### Identifying a crystal with a set maximum zone-centre phonon frequency without LO shift among crystals that contain tantalum

We seek, among 11 crystals that contain tantalum, a crystal whose maximum zone-centre phonon frequency without LO shift equals 224.28 cm⁻¹ to within 8.00 cm⁻¹. Each candidate is computed in turn with PBE in GPAW. For each candidate, the volume per atom from earlier calculations is shown below.

```
candidate           volume per atom (Å³)
Ta2VSi6 (C222)                      14.2
ScTaS2 (P-6m2)                      20.1
TaMo2 (CdI2 type)                   16.5
TaSe4 (P4/mcc)                      23.2
TaAlCo2 (P4/mmm)                    12.9
ZrTaSe2 (P-6m2)                     21.8
TiTaW2 (Pmmm)                       16.6
ScTa (P4/mmm)                       20.2
TaNbCN (P4/mmm)                     11.0
TiTaGe2 (Amm2)                      16.7
ScTaPb2Se6 (Fm-3m)                  27.1
```

Among crystals that contain tantalum, a larger volume per atom has mostly gone with a lower maximum zone-centre phonon frequency without LO shift in earlier results. The choice of candidates follows this trend. For Ta2VSi6, the first candidate, the calculated maximum zone-centre phonon frequency without LO shift is 418.43 cm⁻¹. A larger volume per atom is needed, and TaSe4 (23.2 Å³) is calculated next, returning 220.43 cm⁻¹. The result matches the target of 224.28 cm⁻¹, so this crystal is the one sought.